Choosing the share of Sb replaced by Bi for a target maximum zone-centre vibration frequency in InSb (zinc blende)

Our goal here: a maximum zone-centre vibration frequency of 159.2 cm⁻¹ for InSb (zinc blende), within 1.0 cm⁻¹, by choosing the right share of Sb replaced by Bi. All runs are done with r2SCAN in the unnamed plane-wave code. Runs can only be done at the following settings: 0, 25, 50, 75 and 100 %.

Our starting point is 0 %, with a result of 173.5 cm⁻¹. The first run used the setting at one end of the range, and its result was already too high. That leaves only the settings on one side, so the next run uses 25 %, which gives 169.6 cm⁻¹. Fitting a straight line to the last two points gives about 92 %. The closest setting we can use is 100 %, with a result of 144.0 cm⁻¹.

From the last two runs, a linear estimate puts the target at roughly 55 %. We run at 50 %, as close as we can get, and obtain 165.8 cm⁻¹. A linear estimate from the last two runs points to about 65 %. We take 75 %, the closest available setting, and get 159.2 cm⁻¹. That falls within the tolerance, so the search is finished.